The target is a density of 17.286 g/cm³, with a tolerance of 0.300 g/cm³. We compute candidates from 12 crystals that contain molybdenum one after the other, using EAM in LAMMPS 22 Jul 2025. The mean atomic mass is already known for every candidate. The table lists it:

| candidate | mean atomic mass (u) |
|---|---|
| NiMo3 (Fm-3m) | 86.64 |
| Au5Mo (P-3m1) | 180.13 |
| W4Mo (C2/m) | 166.26 |
| Ta3Co2Mo (Fmm2) | 126.11 |
| Pt6WMo2 (C2/m) | 171.80 |
| FeMo (CsCl type) | 75.90 |
| W3Mo2 (C2/m) | 148.68 |
| TaW14Mo (I-42m) | 178.17 |
| WMo (P4/mmm) | 139.90 |
| FeMo (P4/nmm) | 75.90 |
| AuMo2 (P-3m1) | 129.62 |
| TiMo2 (Fmmm) | 79.92 |

The choice follows a trend seen in earlier results for crystals that contain molybdenum. Those with a higher mean atomic mass mostly also have a higher density. We begin with FeMo (P4/nmm) and find 9.174 g/cm³. Since the result is too low, we go to a higher mean atomic mass: Pt6WMo2, at 171.80 u, gives 18.262 g/cm³. From a linear estimate through the last two points, the target lies at a mean atomic mass of about 161.50 u. W4Mo, at 166.26 u, comes closest and returns 17.400 g/cm³. The result lies within the tolerance. We take this crystal as the answer and end the search.